This search addresses the biaxial strain in the (010) plane at which GaAlN2 (Pm) attains a minimum direct gap of 3.114 eV (tolerance 0.020 eV), using CP2K 2026.2 at the revPBE+D3(BJ) level. The geometries used here were obtained from an earlier relaxation with PBEsol. Only the settings -2.4, -1.2, 0, +1.2 and +2.4 % were accessible to the calculations.

The search is started at −1.2 %, where 3.145 eV is obtained. Since the value is too high and its dependence on the setting is not yet known, a run at +1.2 % is added, giving 2.834 eV. As the target falls between the values obtained at −1.2 % and +1.2 %, the setting 0 % is examined, giving 3.064 eV. No setting meets the tolerance. The neighbouring settings −1.2 % and 0 % give results either side of the target of 3.114 eV, but neither lies close enough. The nearer is −1.2 %, with 3.145 eV, and a straight line between the two results reaches 3.114 eV at about −0.7 %.

All runs described above are listed in the table below in the order in which they were performed.

| strain (%) | minimum direct gap (eV) |
|---|---|
| −1.2 | 3.145 |
| 1.2 | 2.834 |
| 0 | 3.064 |